Which of 11 crystals of three elements has a density of states near the Fermi level of 0.311 states/eV per atom, to within 0.010 states/eV per atom? I answer it with r2SCAN in Quantum ESPRESSO, one candidate after another. For the structures, I rely on relaxations done with PBEsol before the present calculations.

For each candidate, the mean atomic mass is already known. The table gives it.

```
candidate              mean atomic mass (u)
RuWO5 (Amm2)                          52.13
NbMnSi (P-62m)                        58.64
NiPdSi (half-Heusler)                 64.40
Fe3NiO6 (R3)                          32.22
Fe2PdPt (I4/mmm)                     103.30
NiIrSi (half-Heusler)                 93.00
FePtB2 (Amm2)                         68.14
HfMoSi (P3m1)                        100.84
LaNiO3 (R-3c)                         49.12
AgAuO2 (P-3m1)                        84.21
Sc2CO (P-6m2)                         29.48
```

Among crystals of three elements, a higher mean atomic mass mostly goes with a higher density of states near the Fermi level, according to earlier results. That guides which candidate I try.

Fe2PdPt goes first, at 0.557 states/eV per atom. Since the result lies above the target, I pick FePtB2, whose mean atomic mass is lower at 68.14 u. It gives 0.367 states/eV per atom. A straight line through the last two results puts the target at a mean atomic mass of about 57.78 u. Of the crystals left, NbMnSi comes nearest (58.64 u), and it gives 0.603 states/eV per atom. Against the rule of thumb, NbMnSi takes me further from the target. Clearly more than the mean atomic mass matters. Since the result lies above the target, I pick Sc2CO, whose mean atomic mass is lower at 29.48 u. It gives 0.029 states/eV per atom. From the last two results, a straight line gives about 43.81 u for the mean atomic mass. I take LaNiO3 (49.12 u), the nearest candidate left, and get 0.314 states/eV per atom. That is within the tolerance, so this is the crystal the search was for.